# Tuning the density of Rb2Se (antifluorite) by biaxial strain in the (110) plane

For Rb2Se (antifluorite), we seek the biaxial strain in the (110) plane at which the density equals 3.074 g/cm³ within 0.004 g/cm³, using PBE calculations in VASP. For reference, the available settings are 0, +0.8, +1.6 and +2.4 %, and no others.

We begin at 0 %, which gives 3.100 g/cm³. So far the result is too high, and stretching a crystal usually lowers its density. The search therefore continues with +0.8 %, and the value becomes 3.071 g/cm³. The result meets the target within the tolerance, which ends the search after two runs.